The problem is to find which of 11 films that contain magnesium has a band gap of 0.8 eV, within 0.1 eV. The band gap is calculated with PBE in the unnamed plane-wave code, for one candidate at a time. We begin from the values of mean nearest-neighbour distance found in earlier calculations, which are given for each candidate in the table.

```
candidate	crystal structure	film	mean nearest-neighbour distance (Å)
MgIn5(10-10)	P-62m	10.1 Å	3.230
MgAl2In3(10-10)	–	10 Å, Al at the surface	2.830
MgCdTe2(11-20)	R3m	7.0 Å	2.784
MgBe3O4(11-20)	P3m1	5.7 Å	1.617
MgHgTeSe(11-20)	R3m	11.2 Å	2.669
MgZn3Cd2O6(100)	C2	15.2 Å	2.002
LaMg(110)	CsCl type	11.2 Å	3.380
Mg4SiGe(101)	P4/mmm	3.6 Å	2.716
MgTiTlAg(110)	F-43m	7.2 Å	2.853
CaMgGe(110)	half-Heusler	4.8 Å	2.804
MgSe(110)	rock salt	9.7 Å	2.657
```

Since earlier results for films that contain magnesium show that a larger mean nearest-neighbour distance mostly accompanies a smaller band gap, we let the mean nearest-neighbour distance guide the choice.

We begin with MgBe3O4(11-20), for which the calculation gives 4.1 eV. As the result is too high, we proceed to MgTiTlAg(110), whose mean nearest-neighbour distance of 2.853 Å is larger. The calculation gives 0.0 eV. A straight line through the last two results puts the target at a mean nearest-neighbour distance of about 2.612 Å. Of the remaining candidates, MgSe(110) comes nearest (2.657 Å), and it gives 0.8 eV. The value is within the tolerance of the target, and this crystal is the one sought.